Crystals of space group C2/m: picking one by its Fermi velocity

We search 10 crystals of space group C2/m for a Fermi velocity of 6.398 ×10⁵ m/s, within 0.300 ×10⁵ m/s, calculating one candidate at a time with PBEsol in VASP.

Earlier calculations tell us the mean nearest-neighbour distance of all the candidates. Let us write them down.

```
candidate,mean nearest-neighbour distance (Å)
CuAg,2.5683
Fe3Ni,2.4213
TaNbW2,2.7509
Al2CuRh,2.5583
Co2PtIr,2.5764
NbAl,2.7762
Al2WMo,2.6805
Co2PdPt,2.6037
MgIn2,3.1744
InAs,2.9844
```

Earlier results for crystals of space group C2/m show that those with a larger mean nearest-neighbour distance mostly have a higher Fermi velocity. We use that to pick which candidate to try.

The first candidate is InAs, which gives 10.622 ×10⁵ m/s. That lands too high. We choose Al2WMo, which has a smaller mean nearest-neighbour distance of 2.6805 Å, and get 6.466 ×10⁵ m/s. That is the one we want, so we stop the search after two runs.